# Worked solution: a target effective hole mass among crystals that contain silicon

Problem: which of 8 crystals that contain silicon has an effective hole mass of 0.568 mₑ, within 0.100 mₑ? I calculate the effective hole mass with r2SCAN in VASP, one candidate at a time. Before these calculations, I relaxed the crystal structures with PBE.

I start from the minimum direct gaps found in earlier calculations, listed here for each candidate.

```
candidate	minimum direct gap (eV)
LuScSi2O7 (C2)	5.3
Si4GeSn (Imm2)	0.5
ZrHfSiGeO8 (I-4m2)	5.3
Y3Si6N11 (P4bm)	3.5
Si2Ge (C2/m)	0.6
ZrSi2GeO8 (P2/m)	2.0
Mg4SiSnO8 (C2/m)	3.6
Zr2TiSiO8 (I-4m2)	4.0
```

Among crystals that contain silicon, a larger minimum direct gap has mostly gone with a larger effective hole mass in earlier results, and this guides my choice.

First I calculate LuScSi2O7: 3.140 mₑ. Too high. I move to a smaller minimum direct gap and choose ZrSi2GeO8 (2.0 eV), which gives 1.581 mₑ. To bring the value down I need a smaller minimum direct gap, so I calculate Si2Ge (0.6 eV) and find 0.203 mₑ. I made three runs in total. Taken together with the guiding rule, they narrow the minimum direct gap of the wanted crystal to the range between 0.6 eV and 2.0 eV. Among the candidates still untried, none has a minimum direct gap there, so I end the search without a result. The closest value was 0.203 mₑ, for Si2Ge.